Runs with LDA in Quantum ESPRESSO are used to find the pressure at which SnO2 (rutile) reaches a minimum direct gap of 1.065 eV. A deviation of up to 0.030 eV is accepted. The crystal structures were relaxed beforehand with PBEsol. Runs are possible only at 0, 4, 8 and 12 GPa.

The first run, at 0 GPa, gives 0.850 eV. The first run at an extreme setting gave a value that was too low. This leaves settings on one side only. We therefore try 4 GPa. The result is 1.060 eV. This is close enough to the target of 1.065 eV. The search is complete.